# The band gap of crystals with the rock-salt structure that contain chlorine: a targeted search

The question is which of 8 crystals with the rock-salt structure that contain chlorine has a band gap of 8.172 eV, within 0.200 eV. We calculate the band gap for one candidate at a time, with G0W0@PBE in VASP 6.6.1. We took the crystal structures from an earlier relaxation with PBEsol. Each candidate is listed below with its mean atomic mass, which is known in advance.

```json
[
  {"candidate": "NaCl", "mean atomic mass (u)": 29.22},
  {"candidate": "KCl", "mean atomic mass (u)": 37.27},
  {"candidate": "CsCl", "mean atomic mass (u)": 84.18},
  {"candidate": "RbCl", "mean atomic mass (u)": 60.46},
  {"candidate": "CuCl", "mean atomic mass (u)": 49.50},
  {"candidate": "TlCl", "mean atomic mass (u)": 119.91},
  {"candidate": "LiCl", "mean atomic mass (u)": 21.20},
  {"candidate": "AgCl", "mean atomic mass (u)": 71.66}
]
```

Previous results for crystals with the rock-salt structure that contain chlorine suggest a rule we can use here: a higher mean atomic mass mostly comes with a smaller band gap. We pick candidates accordingly. The first candidate is AgCl. Its band gap comes out as 2.133 eV. Since we are below the target, we move to a lower mean atomic mass. NaCl, at 29.22 u, gives 8.023 eV. The search is complete: this is the crystal we were after, found after two runs.